The task is to find the pressure that brings the band gap of Hf2TiO6 (P-3m1) to 2.282 eV, within 0.008 eV. Each run uses r2SCAN in the unnamed code. Runs are possible at 0, 5, 10, 15 and 20 GPa only.

A first run at 0 GPa returns 2.234 eV. The opening run takes the outermost setting and falls short of the target. No setting lies further out, so the next candidate is 5 GPa. It gives 2.277 eV. This meets the target: 5 GPa gives 2.277 eV, after two runs.